### The formation energy of crystals of space group P6_3mc: a search for a wanted value

Here we search 11 crystals of space group P6_3mc for a formation energy of 0.32 eV/atom, allowing 0.05 eV/atom. The calculations use PET-OMat-S in UPET and treat one candidate at a time.

The table below summarizes the mean nearest-neighbour distance of each candidate, taken from earlier calculations.

```
candidate  mean nearest-neighbour distance (Å)
ScAuGe                                    2.70
ZnPbS2                                    2.49
AlGa2Bi3                                  2.80
Ga5C3N                                    1.99
LaAuGe                                    2.82
HfCrAlC                                   2.24
Si2PbC3                                   1.94
Si2GeC                                    2.05
YAuGe                                     2.76
K6ZnSe4                                   2.97
Na6ZnSe4                                  2.73
```

For crystals of space group P6_3mc, earlier results suggest a simple trend: the mean nearest-neighbour distance and the formation energy tend to move in opposite directions, so a larger mean nearest-neighbour distance mostly means a lower formation energy. We let this trend guide the search. For ZnPbS2, the first crystal we calculate, the formation energy is -0.53 eV/atom. We are below the target, and a crystal with a smaller mean nearest-neighbour distance comes next: Si2PbC3, at 1.94 Å. Its result is 0.54 eV/atom. The last two results give a linear estimate. The target should lie at a mean nearest-neighbour distance of about 2.05 Å. Among those left, Si2GeC is closest at 2.05 Å. It yields 0.34 eV/atom. The result lies within the tolerance, which makes this the crystal sought. No further candidates need to be checked.